**Locating a prescribed ionisation energy within films that contain phosphorus**

This search runs through 16 films that contain phosphorus one at a time, calculating the ionisation energy with HSE06@PBE in GPAW 26.7.0, until one gives 6.1 eV within 0.1 eV. Before these calculations, all structures had been relaxed with PBEsol. Earlier calculations give the band gap of each candidate:

```
candidate        crystal structure                    film  band gap (eV)
In5Sb3P2(110)                    –  12 Å, P at the surface          0.722
Al2InP3(11-20)                P3m1                   7.9 Å          2.081
BP(10-10)                 wurtzite                   5.5 Å          1.706
B4PN3(010)                      Cm                   4.1 Å          2.753
AlIn4As2P3(010)                 Cm                   6.2 Å          1.094
Ga2AsP(11-20)                  R3m                   7.8 Å          1.714
Na2PS3(110)                   C2/m                  11.1 Å          3.981
Al2GaP3(100)                  Imm2                   3.9 Å          2.990
Al3Ga2P4N(010)                  Cm                   5.6 Å          1.479
In3AsP2(11-20)                P3m1                   8.4 Å          1.744
Ga4SbAsP2(010)                  Cm                  10.0 Å          1.304
BaP2C(10-10)                  R-3m                   6.0 Å          0.450
Al5AsP4(100)                   I-4                   4.4 Å          0.660
AlInAsP(010)                    Cc                   8.2 Å          1.960
ZnPbPF(100)                 P4/nmm                   7.9 Å          1.796
AlIn2SbP2(100)                Imm2                   4.2 Å          2.045
```

Earlier results for films that contain phosphorus show that those with a larger band gap mostly have a higher ionisation energy. This guides the choice of candidates. The calculation for Ga4SbAsP2(010) comes first and yields 5.3 eV. Too low. A crystal with a larger band gap is chosen, Al2InP3(11-20) (2.081 eV), and gives 6.0 eV. The crystal meets the criterion, so no further candidate is needed. Total: two runs.